Crystals that contain germanium: screening by minimum direct gap

This entry searches 14 crystals that contain germanium for a minimum direct gap of 4.7 eV within 0.2 eV. Each candidate is calculated in turn with PBE in Quantum ESPRESSO. The table lists the formation energy of every candidate, taken from earlier calculations.

```
candidate      structure  formation energy (eV/atom)
HfGeO4             I-4m2                      −2.442
Ge3TeSeS              Cm                      −0.158
TiGe2O6               C2                      −2.049
GeCO4              F-43m                      −0.953
MgGeO3               R-3                      −2.084
Zr2SiGeO8          I-4m2                      −2.823
K2GeBr6           P4/mnc                      −1.166
GeO2                Pbcn                      −1.553
GeSn5N8               Pm                       0.318
Hf2SiGeO8            I-4                      −2.802
MgCdGe2O6             R3                      −1.741
Ge3N4              Fd-3m                       0.072
Ti2NiPtGe2         P-4m2                      −0.756
ZrPtGe      half-Heusler                      −1.007
```

Earlier results for crystals that contain germanium show that those with a higher formation energy mostly have a smaller minimum direct gap. This trend guides the choice of candidates, and it applies only to crystals that contain germanium. A first calculation for Ti2NiPtGe2 yields 0.6 eV. Too low: the search moves to a lower formation energy, choosing Zr2SiGeO8 (−2.823 eV/atom). The result is 4.7 eV. With this result the crystal meets the target of 4.7 eV, after two runs in all.